## Finding the biaxial strain in the (0001) plane that gives Nb2Cr2SiC3 (P3m1) a chosen strain normal to the plane

We seek the biaxial strain in the (0001) plane at which Nb2Cr2SiC3 (P3m1) has a strain normal to the plane of 0.683 %, to within 0.100 %, and we use LDA in GPAW to find it. The setting must come from the list -1, -0.5, +0.5 and +1 %, as these are the only values at which a run is possible.

At +0.5 %, the starting point, the calculation yields -0.514 %. The value so far is too low. Since a crystal that is stretched in a plane usually gets thinner across it, the next run moves to -0.5 %, which gives 0.509 %.

Still short of the target after a step in the right direction, we go on to -1 % and obtain 0.996 %. The settings -1 % and -0.5 % are neighbours, and the target 0.683 % lies between their results, yet neither result falls within the tolerance. The closer of the two is -0.5 %, with 0.509 %. A straight line between the two results reaches the target at about -0.68 %.